# Screening films with (010) faces for a target ionisation energy

The aim is to find which of 11 films with (010) faces has an ionisation energy of 4.674 eV, to within 0.080 eV. The ionisation energy is calculated for one candidate at a time with PW91 in VASP 6.6.1. The crystal structures were relaxed beforehand with PBE. Earlier calculations give the following band gap for the candidates:

| candidate | crystal structure | film | band gap (eV) |
|---|---|---|---|
| ZnAs(010) | Pbca | 3.7 Å | 1.13 |
| Ag2O3(010) | Fdd2 | 13.0 Å | 0.21 |
| Ta2O5(010) | Cmmm | 19.7 Å | 0.94 |
| GeSe2(010) | Fdd2 | 22.1 Å | 1.05 |
| Al3SbAs2(010) | Imm2 | 18.8 Å | 0.62 |
| MgHf2O5(010) | Cmcm | 10.3 Å | 3.55 |
| CuBiTeSe(010) | Pmc2_1 | 13.1 Å | 0.16 |
| Ga3AlAs4(010) | Cm | 10.2 Å | 0.84 |
| TaNO(010) | P2_1/c | 10.1 Å | 0.67 |
| Pb3TeSe2(010) | C2/m | 20.2 Å | 0.39 |
| CsPbBr3(010) | Pnma | 9.3 Å | 3.28 |

Earlier results for films with (010) faces show that those with a larger band gap mostly have a higher ionisation energy, which guides the choice of candidate.

MgHf2O5(010) is tried first and gives 7.144 eV. As the result is too high, the search moves to a smaller band gap, choosing Ga3AlAs4(010) (0.84 eV). This gives 5.078 eV. A linear estimate from the last two results points to a band gap of roughly 0.31 eV. The closest remaining candidate is Pb3TeSe2(010), at 0.39 eV, which gives 4.703 eV. This is the crystal that matches 4.674 eV, so the search finishes here.